**Which biaxial strain in the (001) plane gives Nb2WMo (Pmm2) the wanted density**

The aim was to find the biaxial strain in the (001) plane at which the density of Nb2WMo (Pmm2) reached 11.346 g/cm³, within 0.020 g/cm³. Calculations with PBE in VASP 6.6.1 were used. Runs were possible only at -1, 0, +1 and +2 %.

The first run, at 0 %, gave 11.444 g/cm³. The last value came out too high. As stretching a crystal usually lowers its density, the appropriate side was clear, and +1 % produced 11.334 g/cm³. The result fell inside the tolerance, so no further runs were made. The search took two runs. An interpolation between the runs placed an exact value of 11.346 g/cm³ at about +0.89 %.